Which of 11 crystals that contain silicon has a formation energy of -2.23 eV/atom (tolerance 0.09 eV/atom)? Candidates are evaluated sequentially with BLYP+D3(BJ) in SIESTA. The following table lists the known mean atomic mass of each candidate.

```
candidate     structure  mean atomic mass (u)
ZnSiO3              R3c                  28.3
Mg2SiGeO6            R3                  24.5
Sr2Si      antifluorite                  67.8
Mg2Si      antifluorite                  25.6
SiO2             P6_222                  20.0
Sr6SiGeO2          Imm2                  65.8
CdSiO3             R-3c                  37.7
CuSiO3              R3c                  27.9
SiO2           I4_1/amd                  20.0
SiO2                 C2                  20.0
Ba2Si      antifluorite                 100.9
```

Among crystals that contain silicon, previous calculations indicate that those with a higher mean atomic mass mostly have a higher formation energy, which is used to select the next candidate.

Starting with SiO2 (I4_1/amd), the formation energy is -2.67 eV/atom. The value falls short of the target. ZnSiO3, whose mean atomic mass is higher at 28.3 u, is calculated next. It gives -2.23 eV/atom. This is the crystal that was sought, and the search ends.